The aim is a crystal with a maximum atomic spin moment of 2.876 μB, within 0.080 μB, chosen from 8 films with (100) faces that contain germanium. Candidates are calculated one by one with PBEsol in Quantum ESPRESSO 7.5. I start from the density of states near the Fermi level of the candidates, which is known from earlier calculations:

| candidate | crystal structure | film | DOS within 0.2 eV of the Fermi level (states/eV per atom) |
|---|---|---|---|
| CaMn2Ge2(100) | I4/mmm | 3.9 Å | 0.8 |
| LaCoAgGe2(100) | I-4m2 | 8.4 Å | 0.8 |
| SrFePdGe2(100) | I-4m2 | 8.5 Å | 0.7 |
| VGeO4(100) | Cmmm | 9.5 Å | 0.3 |
| MgMnGe(100) | P4/nmm | 3.8 Å | 0.7 |
| LaFeGe3(100) | I4mm | 8.6 Å | 0.7 |
| Mn2RuGe(100) | Ama2 | 6.1 Å | 1.0 |
| VNi4Si2Ge(100) | – | 9 Å, V at the surface | 0.7 |

Earlier results tell me that, for films with (100) faces that contain germanium, the maximum atomic spin moment mostly follows the density of states near the Fermi level. This guides which candidate I try next.

Starting with VNi4Si2Ge(100), I get 1.540 μB. That is too low, so I turn to a crystal with a higher density of states near the Fermi level: Mn2RuGe(100), at 1.0 states/eV per atom. It gives 3.039 μB. That is too high, so I turn to a crystal with a lower density of states near the Fermi level: CaMn2Ge2(100), at 0.8 states/eV per atom. It gives 2.939 μB. This is close enough to the target of 2.876 μB, so I stop here with this crystal after three runs.